Calculations with PBE0 in the unnamed code are carried out at several settings of biaxial strain in the (100) plane in order to determine where the band gap of W2SeS3 (Cm) reaches 2.09 eV, within 0.01 eV. The crystal structures used in these calculations had previously been relaxed with PBE+D3(BJ). Calculations are available only at the following settings: -2, -1, 0, +1 and +2 %.

The search begins at 0 %, where the result is 2.02 eV.

As the value is too low and its dependence on the setting is not yet known, the next run is made at +2 %, with the result 1.87 eV.

On a linear estimate from the last two runs, the target lies near -0.9 %. The closest setting available is -1 %, and the result there is 2.05 eV.

From the last two points, a linear estimate puts the target at roughly -1.7 %. Using -2 %, the nearest available setting, the calculation gives 2.09 eV.

As this lies within the tolerance, the search terminates here.